Of 10 crystals that contain tin, which reaches a band gap of 3.913 eV (tolerance 0.100 eV)? Each candidate is calculated in turn with PBE+D3 in GPAW. All structures had been relaxed with PBEsol prior to the calculations.

Candidates with their known mean atomic mass:

<table>
<tr><th>candidate</th><th>mean atomic mass (u)</th></tr>
<tr><td>SnS2 (I4/m)</td><td>60.94</td></tr>
<tr><td>SiGeSn2O8 (P3)</td><td>38.84</td></tr>
<tr><td>Sn3PbO8 (Cmmm)</td><td>57.61</td></tr>
<tr><td>BaSnNCl (R3m)</td><td>76.37</td></tr>
<tr><td>Sn3N4 (P31c)</td><td>58.88</td></tr>
<tr><td>CsLiSnN2 (P-4m2)</td><td>57.31</td></tr>
<tr><td>Li2AuSn (F-43m)</td><td>82.39</td></tr>
<tr><td>Si4GeSnO12 (C2)</td><td>27.54</td></tr>
<tr><td>ZnSnN2 (R3m)</td><td>53.03</td></tr>
<tr><td>Si3SnO8 (C2)</td><td>27.58</td></tr>
</table>

Earlier results for crystals that contain tin show that a higher mean atomic mass mostly goes with a smaller band gap. This guides the choice of the next candidate.

Starting with CsLiSnN2, the band gap comes out as 0.628 eV.

Being below the target, this result points to a crystal with a lower mean atomic mass. Si4GeSnO12, whose mean atomic mass is 27.54 u, gives 3.858 eV.

This crystal is the one sought. Search complete.